Which pressure gives Cd4Te3Se (R3m) a band gap of 1.13 eV, within 0.01 eV? Runs with LAK in VASP are carried out until this is settled. The calculations use structures that had previously been relaxed with PBE. Each run must use one of the following settings: 0, 2, 4 and 6 GPa.

Starting at 0 GPa, the value comes out as 0.90 eV. An extreme setting was tried first. Its result falls short of the target, which leaves settings on one side only. Next: 4 GPa, with 1.07 eV. A straight line through the last two runs reaches the target at about 5.4 GPa. The nearest available setting is 6 GPa, which gives 1.13 eV. This agrees with the target of 1.13 eV within the tolerance, which concludes the search after three runs.